Screening crystals that contain niobium for a target density of states near the Fermi level

The aim is to find, among 14 crystals that contain niobium, a crystal whose density of states near the Fermi level is within 0.040 states/eV per atom of 0.630 states/eV per atom. Each candidate is calculated in turn with PBE in CP2K.

The mean atomic mass of each candidate is already known:

| candidate | structure | mean atomic mass (u) |
|---|---|---|
| SrSc2NbO6 | R32 | 36.6 |
| HfNb2WSi4 | Pm | 82.6 |
| NbV | CsCl type | 71.9 |
| Hf2Nb2MoN5 | I4mm | 70.9 |
| NbWO4 | Cmmm | 56.8 |
| Nb3W | R-3m | 115.6 |
| Nb4N5 | I4/m | 49.1 |
| NbNi6Mo | P-6m2 | 67.6 |
| NbSi2Ge2C | Imm2 | 51.1 |
| TiNbSi4 | F222 | 42.2 |
| NbMo | P2/m | 94.4 |
| Ta2NbWC4 | P-6m2 | 85.8 |
| TaNbP2 | Cm | 84.0 |
| TiTaNb2N4 | P4/mmm | 58.8 |

Earlier results for crystals that contain niobium show that those with a higher mean atomic mass mostly have a higher density of states near the Fermi level, which guides the choice.

The first candidate, Hf2Nb2MoN5, gives 0.400 states/eV per atom.

Too low. The next candidate has a higher mean atomic mass: HfNb2WSi4, at 82.6 u, gives 0.560 states/eV per atom.

A linear estimate from the last two results places the target at a mean atomic mass of about 87.7 u. The closest remaining candidate is Ta2NbWC4, at 85.8 u, which gives 0.653 states/eV per atom.

This crystal matches the target of 0.630 states/eV per atom within tolerance and is the one sought, found after three runs.